Which strain along [1-100] under uniaxial stress brings the mean nearest-neighbour distance of MgSiO3 (R3c) to 1.7943 Å, within 0.0008 Å? Calculations with rigid-ion Morse, carried out in LAMMPS 22 Jul 2025, settle this. Calculations can be run only at the settings -2.4, -1.6, -0.8 and 0 %.

Starting at 0 %, we obtain 1.8041 Å. The value so far is too high. It is known that stretching a crystal usually moves its atoms apart. The next setting is therefore -0.8 %, on the side this points to. It gives 1.7995 Å. A linear estimate from the last two runs puts the target near -1.70 %. We run at -1.6 %, the closest available setting, and obtain 1.7943 Å. The result falls within the tolerance around the target. The search is complete after three runs.